**Determining the share of Si replaced by Ge needed for a given density of TaSi2 (P6_222)**

This section shows how the share of Si replaced by Ge needed for a density of 11.1 g/cm³ in TaSi2 (P6_222) can be found by calculation. We accept a deviation of 0.1 g/cm³ and use PBEsol in VASP. The calculations can be carried out only at the following settings: 0, 16.7, 66.7, 83.3 and 100 %.

To begin with, we try 0 %, and the result is 9.2 g/cm³. With the first run at an end of the range and its result too low, the remaining candidates lie on one side. 66.7 % is run next and gives 10.7 g/cm³.

Assuming a straight line through the two most recent points, we expect the target at about 84 %. The run at 83.3 %, the nearest available setting, gives 11.1 g/cm³. Since this value is close enough to the target of 11.1 g/cm³, the search is complete. It took three runs.